Selecting from films with (11-20) faces by electron affinity

Task: among 11 films with (11-20) faces, find one whose electron affinity is 4.331 eV, within 0.040 eV. The electron affinity comes from PBE+D4 calculations in VASP 6.6.1, done one at a time. Relaxation of the structures was done earlier, using PBE. The table below gives the band gap of every candidate, taken from earlier calculations.

```
candidate         crystal structure                    film  band gap (eV)
In2SbP(11-20)                     –  9 Å, Sb at the surface            0.9
In4BiSbP2(11-20)                  –  9 Å, Bi at the surface            0.8
CdS(11-20)                 wurtzite                   8.4 Å            1.8
CsRbI2(11-20)                  R-3m                  13.5 Å            3.4
Cd2SeS(11-20)                  R-3m                   7.9 Å            0.3
In2TeC(11-20)                   R3m                   6.0 Å            0.3
GaInSbAs(11-20)                P3m1                   6.6 Å            0.8
AlBSb2(11-20)                   R3m                   8.1 Å            0.4
AlAgTe2(11-20)                 R-3m                   8.2 Å            2.1
Zn2CdHgS4(11-20)               P3m1                  10.0 Å            1.5
LiAlS2(11-20)                   R3m                   9.5 Å            2.1
```

For films with (11-20) faces, earlier results show that the electron affinity is mostly smaller where the band gap is larger. This helps in choosing which candidate to try. The first calculation, for Cd2SeS(11-20), gives 4.906 eV. Too high. The search moves to a larger band gap and takes In2SbP(11-20) (0.9 eV). Its result is 4.004 eV. The value lies below the target, so the next candidate needs a smaller band gap. AlBSb2(11-20), with 0.4 eV, gives 4.340 eV. This is the crystal the search was aiming for.